This search looks for a mean nearest-neighbour distance of 2.1903 Å, within 0.0200 Å, among 13 crystals of space group R3m. Each candidate is calculated in turn, using PET-OMAD-S in UPET 0.3.1. The mean atomic mass is already known for each candidate:

```
candidate    mean atomic mass (u)
Ti2TaNbC4                   52.20
Al3In2As5                   68.52
Si3Ge5Sn2                   68.48
Si6SnC                      37.40
Ga2PN                       46.11
BeHg4Te4Se                 140.07
Mg2Zn2Te3Se                 80.14
Ti3Nb2CN4                   39.75
Si2GeN4                     26.40
Nb3WMo3                    107.20
Al5B2P7                     26.67
AlInSbP                     73.63
Al2Ga3P5                    41.80
```

Among crystals of space group R3m, a higher mean atomic mass mostly goes with a larger mean nearest-neighbour distance. Earlier results show this, and the search uses it.

First we calculate Al3In2As5. The mean nearest-neighbour distance is 2.4894 Å.

Too high. We pick a candidate with a lower mean atomic mass, Al5B2P7 (26.67 u). The result is 2.1918 Å.

This is the one that was looked for. The search stops after two runs.